Crystals of space group Pmmm that contain platinum: locating a crystal with a prescribed minimum optical phonon frequency

From 13 crystals of space group Pmmm that contain platinum, a crystal with a minimum optical phonon frequency of 86.6 cm⁻¹, within 3.0 cm⁻¹, was sought. Each candidate was calculated individually with PBEsol in VASP 6.6.1.

The table below gives the volume per atom for each candidate, as obtained in previous calculations.

| candidate | volume per atom (Å³) |
|---|---|
| HfPtSi2 | 15.18 |
| Co2PdPt | 12.80 |
| AlCo2Pt | 12.25 |
| ZnAgPt2 | 14.91 |
| FeCo2Pt | 11.91 |
| FeCoPt2 | 13.19 |
| FeCoPdPt | 13.03 |
| FePdPt2 | 14.14 |
| Zn2PdPt | 13.86 |
| TiPtSi2 | 13.93 |
| FeNiPt2 | 13.11 |
| CoCuPdPt | 13.03 |
| FeNi2Pt | 11.94 |

Earlier results for crystals of space group Pmmm that contain platinum showed that those with a larger volume per atom mostly had a lower minimum optical phonon frequency. This guided the choice of candidates.

1. The search began with FePdPt2, which gave 81.7 cm⁻¹.
2. The value was below the target. A crystal with a smaller volume per atom, TiPtSi2 at 13.93 Å³, was calculated next and yielded 56.9 cm⁻¹.
3. The rule of thumb failed for TiPtSi2, whose result lay further from the target. The volume per atom alone was therefore not decisive, and the search went on. Since the value fell short of the target, the next candidate had a smaller volume per atom. This was CoCuPdPt (13.03 Å³), which gave 122.7 cm⁻¹.
4. The straight line through the previous two results reached the target at a volume per atom of about 13.52 Å³. Among those left, FeCoPt2 was nearest, at 13.19 Å³, and its result was 85.5 cm⁻¹.

With this result, the crystal that was looked for had been found.